I sought the biaxial strain in the (001) plane at which the mean nearest-neighbour distance of AlInAs2 (P-4m2) comes to 2.5200 Å with a tolerance of 0.0009 Å, running PET-MAD-S 1.6+D3(BJ) calculations in UPET 0.3.1 at several settings. Calculations are available only at the following settings: 0, +0.75, +1.5 and +2.25 %.

At 0 %, the starting point, the result is 2.5017 Å.

The value so far is too low. Since stretching a crystal usually moves its atoms apart, I move to +0.75 %, which gives 2.5078 Å.

From the last two runs, a linear estimate puts the target at roughly +2.25 %. At +2.25 %, the nearest available setting, the result is 2.5203 Å.

With this result inside the tolerance, no further runs are needed. The search took three runs.